Among 12 crystals of space group Cm, one with a formation energy of -0.384 eV/atom (tolerance 0.050 eV/atom) is wanted. Candidates are calculated singly with PBEsol in Quantum ESPRESSO. The candidates and their known mean atomic masses are listed here.

```
candidate    mean atomic mass (u)
AlGa3SbAs3                     73
AlGa2BP4                       38
Al3In2BN6                      34
TiNb2VO8                       34
YSc2Al3N6                      29
Ga5BP3N3                       41
HfTi3ZnAu                      97
Ga5InAs2N4                     56
Zn2Cd3Se2S3                    72
Ga3In3As4P2                    76
Ti3NbCN3                       36
CdSnPbTeSe2                   121
```

Earlier results for crystals of space group Cm show that those with a higher mean atomic mass mostly have a higher formation energy. This guides the choice of the next candidate.

The search begins with TiNb2VO8, whose formation energy is -2.692 eV/atom.

Below the target, so the search turns to a higher mean atomic mass. CdSnPbTeSe2, at 121 u, yields -0.403 eV/atom.

It is the crystal that was looked for, found after two runs.